**The strain along [110] under uniaxial stress at which HfSnO4 (P-42_1m) reaches a target volume per atom**

Using SevenNet-0 in SevenNet 0.13.0, we determine the strain along [110] under uniaxial stress at which HfSnO4 (P-42_1m) attains a volume per atom of 12.452 Å³, to within 0.030 Å³. We compute this quantity only at -3, -1.5, 0, +1.5 and +3 %.

At -1.5 %, the calculation yields 12.568 Å³. With the current value too high, we turn to -3 %, because stretching a crystal usually gives it more volume. This run yields 12.441 Å³. This run satisfies the tolerance and completes the search.